Searching crystals of space group P-3m1 that contain nitrogen for a target minimum optical phonon frequency

Among 12 crystals of space group P-3m1 that contain nitrogen, which one has a minimum optical phonon frequency of 150.97 cm⁻¹, within 4.00 cm⁻¹? We calculate the minimum optical phonon frequency one candidate at a time with MACE-MPA-0 in MACE.

To guide the choice, this is the mean atomic mass of every candidate, already known:

```json
[
  {"candidate": "YSc5N6", "mean atomic mass (u)": 33},
  {"candidate": "Ti3C2N", "mean atomic mass (u)": 30},
  {"candidate": "Zr3C2N", "mean atomic mass (u)": 52},
  {"candidate": "ZrHfVN3", "mean atomic mass (u)": 60},
  {"candidate": "Hf3C2N", "mean atomic mass (u)": 96},
  {"candidate": "Nb6CN2", "mean atomic mass (u)": 66},
  {"candidate": "Zr8Al2C3N3", "mean atomic mass (u)": 54},
  {"candidate": "Zr5NbN6", "mean atomic mass (u)": 53},
  {"candidate": "Hf5NbN6", "mean atomic mass (u)": 89},
  {"candidate": "Nb2VCN2", "mean atomic mass (u)": 46},
  {"candidate": "ZrHfTaN3", "mean atomic mass (u)": 82},
  {"candidate": "Ti2CrN3", "mean atomic mass (u)": 32}
]
```

So, going by earlier results for crystals of space group P-3m1 that contain nitrogen, a higher mean atomic mass mostly means a lower minimum optical phonon frequency, and that is how the candidate is chosen.

The first calculation is for Zr8Al2C3N3, and the result is 44.30 cm⁻¹.

We're below the target, so we pick Ti3C2N, whose mean atomic mass of 30 u is lower. That gives 180.88 cm⁻¹.

Drawing a straight line through the last two points, the target should sit near a mean atomic mass of 35 u. The closest remaining candidate is YSc5N6, at 33 u, which gives 100.17 cm⁻¹.

The value is too low. The next choice is therefore Ti2CrN3, which has a lower mean atomic mass of 32 u, and its result is 152.06 cm⁻¹.

That settles it: this crystal is the one we were looking for.